For 12 crystals of space group I-4m2, the task is to find one whose band gap equals 0.397 eV within 0.090 eV, by calculating the band gap of single candidates in GPAW with r2SCAN. All structures were relaxed beforehand with PBEsol, and these geometries were kept for the present calculations.

Known values of the mean atomic mass for all candidates are given in the following table.

```
candidate  mean atomic mass (u)
GaIn2P3                    65.4
NbCrO4                     34.8
LaNbSi2O8                  34.7
Al2InN3                    35.1
AlGa2P3                    43.2
GeSb2S4                    63.5
In3SbP2                    88.0
CdTe                      120.0
GaSb                       95.7
ZnCd2Se3                   87.9
AlGa2As3                   65.2
Ga2InAs3                   79.8
```

In earlier results for crystals of space group I-4m2, the mean atomic mass and the band gap mostly move in opposite directions: a higher mean atomic mass goes with a smaller band gap. This trend is used in selecting the next candidate. Al2InN3 was calculated first and yielded 2.229 eV. To bring the value down, the search moved to a higher mean atomic mass: In3SbP2, with 88.0 u, gave 0.348 eV. The target of 0.397 eV is thereby met within the tolerance, and this crystal is identified as the one sought.